### Finding a crystal with a given minimum direct gap among crystals that contain cadmium

Which of 11 crystals that contain cadmium has a minimum direct gap of 4.0 eV, within 0.1 eV? To find out, we calculate the minimum direct gap with DD-r2SCANH in VASP for one candidate after another. All crystal structures were first relaxed with r2SCAN, and the calculations were then done on those structures. The table below gives the mean atomic mass of every candidate, which is known beforehand.

```json
[
  {"candidate": "CdO2 (Pa-3)", "mean atomic mass (u)": 48.14},
  {"candidate": "Ba2CdSe2F2 (P-4m2)", "mean atomic mass (u)": 83.29},
  {"candidate": "MgCdTe2 (R3m)", "mean atomic mass (u)": 97.98},
  {"candidate": "CdTiO3 (I4/mcm)", "mean atomic mass (u)": 41.65},
  {"candidate": "CdTe (zinc blende)", "mean atomic mass (u)": 120.00},
  {"candidate": "Cd2HgC3N6 (C2/m)", "mean atomic mass (u)": 45.46},
  {"candidate": "MgCdSe2 (R3m)", "mean atomic mass (u)": 73.66},
  {"candidate": "MgCdO2 (R3m)", "mean atomic mass (u)": 42.18},
  {"candidate": "Zn2CdSeS2 (I-4m2)", "mean atomic mass (u)": 64.38},
  {"candidate": "CsCd4P3 (P4/mmm)", "mean atomic mass (u)": 84.43},
  {"candidate": "CdS (wurtzite)", "mean atomic mass (u)": 72.23}
]
```

We rely on a trend seen in earlier results for crystals that contain cadmium. Those with a higher mean atomic mass mostly have a smaller minimum direct gap.

First we calculate MgCdTe2, which gives 2.5 eV.

Since the value falls short of the target, CdO2 was taken next because of its lower mean atomic mass of 48.14 u. The result is 4.0 eV.

This crystal meets the target of 4.0 eV, and the search stops after two runs.